Searching crystals of space group Cmmm for a wanted mean nearest-neighbour distance

We looked for a crystal among 10 crystals of space group Cmmm whose mean nearest-neighbour distance is 3.138 Å, with a tolerance of 0.050 Å. Each candidate was calculated in turn with PBEsol in GPAW. Here is the mean atomic mass of each candidate, which is known before the search starts.

```
candidate   mean atomic mass (u)
TaNb3O8                     49.0
Zr3TaC4                     62.8
SrLa                       113.3
Te                         127.6
CoCu                        61.2
ZnSn3O4                     60.7
MnPd7                      100.0
Ti2NbRu3                    82.0
HfTiCo4Ge4                  75.3
Ti3WO8                      38.0
```

Our choice was guided by earlier results for crystals of space group Cmmm, where those with a higher mean atomic mass mostly also have a larger mean nearest-neighbour distance.

1. The first candidate is Ti3WO8, and its mean nearest-neighbour distance comes out as 1.947 Å.
2. That falls short of the target. Moving to a higher mean atomic mass, we tried MnPd7 at 100.0 u, which gives 2.708 Å.
3. The value is below the target, so we picked Te, which has a higher mean atomic mass (127.6 u). Its result is 3.144 Å.

This crystal fits the target of 3.138 Å, and the search ends after three runs.